We search 14 crystals of four elements for a density of 4.9 g/cm³, allowing 0.3 g/cm³ either way. One candidate at a time, the density is calculated with PET-OMat-S in UPET. The following table gives the known mean atomic mass for every candidate.

```
candidate           mean atomic mass (u)
Li2IrReO6 (R3)                     48.83
TiVP4O14 (P1)                      22.33
ScAlIn2N4 (Cmmm)                   44.70
Ta2NbCN2 (Amm2)                    82.47
MgCu2SiS4 (Pmn2_1)                 38.47
SnPb4Te2S3 (I4mm)                 129.89
ZrMnInAu (P4mm)                   114.49
Sr2CuWS6 (Fm-3m)                   61.50
AlWCN (P3m1)                       59.21
Cd5TeSe2S2 (R3m)                   91.17
TiAlCoCu (P4mm)                    49.33
ScCr2CuS4 (P4/mmm)                 42.59
Co2Pt2SnSb (R3m)                  124.75
MnCoPd3Pt3 (P-4m2)                127.30
```

We can use what earlier results tell us about crystals of four elements. In these, the ones with a higher mean atomic mass mostly also have a higher density, and this steers the search.

Starting with SnPb4Te2S3, we find a density of 7.2 g/cm³. The result is above the target. We therefore move to a lower mean atomic mass and try Cd5TeSe2S2 (91.17 u), which gives 5.1 g/cm³. This crystal matches the target of 4.9 g/cm³, so the search ends after two runs.